Finding the share of In replaced by Al at which the Young's modulus of In6As5P (Cm) is 93.4 GPa, within 1.0 GPa, took several PBE calculations in the unnamed code, which I describe below. Bear in mind that the calculations can be set up at 33.3, 66.7, 83.3 and 100 % and at no other settings.

The first run, at 33.3 %, gave 78.0 GPa. Because the run at the end of the range already gave too low a value, the remaining candidates all lay on one side of it. Of those, 83.3 % was next, and it gave 96.0 GPa. With the target somewhere between the results at 33.3 % and 83.3 %, I chose 66.7 %, between the two, and obtained 89.8 GPa. No setting reached the target in the end. 66.7 % and 83.3 % are neighbours among the available settings, and 93.4 GPa lies between their results, yet neither result falls within the tolerance. The closer of the two is 83.3 %, with 96.0 GPa, and a straight line between them reaches the target at about 76 %.